The volume per atom of Ta3NbCo8 (R3m) versus the biaxial strain in the (0001) plane, and where it meets the target

Here the goal is a volume per atom of 13.16 Å³ for Ta3NbCo8 (R3m), within 0.04 Å³, and the setting to vary is biaxial strain in the (0001) plane. All runs use PBE in VASP. The available runs are at -1.5, 0, +1.5 and +3 %, and computing at any other setting was not possible.

The first run, at 0 %, gives 12.64 Å³. Given that stretching a crystal usually gives it more volume and that the result is too low, +1.5 % is next. That run returned 12.89 Å³. Based on a straight line through the previous two runs, about +3.1 % should do it. Running at +3 %, the nearest option, gives 13.14 Å³. That matches 13.16 Å³ within tolerance, so the search is done.